# Screening of crystals that contain gallium for a prescribed minimum direct gap

Using VASP 6.6.1 and PBE, the minimum direct gap is calculated for candidates from a set of 9 crystals that contain gallium, one at a time, until a value within 0.050 eV of 1.717 eV is found. The formation energy of each candidate, known from earlier calculations, is listed below.

| candidate | structure | formation energy (eV/atom) |
|---|---|---|
| Zn2Ga2O5 | P6_3/mmc | −1.6189 |
| Al2Ga3In3P8 | P3m1 | −0.3635 |
| AlGa4InP6 | P3m1 | −0.3980 |
| Sc3GaN4 | P6_3mc | −1.3739 |
| Al2GaInP4 | P-4m2 | −0.4636 |
| GaInO3 | Pnma | −1.6385 |
| Al6GaBSb8 | P-42m | −0.0462 |
| Al4Ga4P7N | Cm | −0.4683 |
| ScAlGaBiO6 | R3 | −2.3142 |

In earlier results for crystals that contain gallium, crystals with a higher formation energy mostly had a smaller minimum direct gap, and this is used to direct the search.

Candidate 1: ScAlGaBiO6. Calculated minimum direct gap: 3.172 eV. To lower the result, Sc3GaN4 is chosen, whose formation energy is higher (−1.3739 eV/atom). Its value is 0.968 eV. From a linear estimate, the target corresponds to a formation energy near −1.6934 eV/atom. GaInO3, with −1.6385 eV/atom, is the nearest remaining choice and gives 1.494 eV. The search ends here without a candidate. According to the rule that guided it and the values computed so far, the wanted crystal would have a formation energy from −2.3142 eV/atom to −1.6385 eV/atom, and none of the candidates not yet computed lies in that interval. Of the crystals computed, GaInO3 came closest, at 1.494 eV.